Using PBEsol in VASP, we calculate the change in volume per atom of InNi2Sb (Heusler) at several values of the pressure until it reaches -2.396 %, within 0.300 %. Calculations are available only at 2, 4, 6 and 8 GPa, so the answer has to be chosen from among these settings.

The search opens with a run at 8 GPa, which gives -5.457 %. We started at one end of the available settings, and the value there is too low. Only the settings on the opposite side can help, so the next run uses 6 GPa and yields -4.244 %.

This moved towards the target but fell short, so we go further, to 4 GPa, and obtain -2.952 %. The direction was right, but the step was too small. Going on to 2 GPa yields -1.540 %. Although -2.396 % falls between the results for the neighbouring settings 2 GPa and 4 GPa, neither of them comes within the tolerance, so the search ends without a match. Of the two, 4 GPa comes closest with -2.952 %, and interpolating linearly between them puts the target near 3.2 GPa.